Target: a minimum direct gap of 2.738 eV (within 0.010 eV) for GaAlN2 (P4/mmm). The strain along [110] under uniaxial stress is varied and each setting is calculated with r2SCAN+rVV10 in VASP 6.6.1. Structures used here come from an earlier relaxation with PBEsol. Calculations are available only at -1.5, -0.75, 0, +0.75 and +1.5 %.

Starting at 0 %, the run gives 2.845 eV. This is too high, and one run does not show which way to go, so a second run is made at +0.75 %. It gives 2.742 eV. The result meets the target of 2.738 eV within the tolerance. The search is complete.